The target is a minimum optical phonon frequency of 172.0 cm⁻¹ for Li3Ag (Fm-3m), with a tolerance of 0.6 cm⁻¹. Runs with r2SCAN in GPAW are made at different values of the biaxial strain in the (001) plane until it is met. Runs can be carried out at 0, +0.8, +1.6 and +2.4 %, and at no other setting.

At 0 %, the first calculation gives 174.4 cm⁻¹. The first run used an extreme setting, and its value was too high. Only settings on one side therefore remain. The next run uses +1.6 %. It gives 170.0 cm⁻¹. Fitting a straight line through the last two runs suggests about +0.87 %. At +0.8 %, the nearest available setting, the value is 172.0 cm⁻¹. This lies within the tolerance of the target, and the search ends.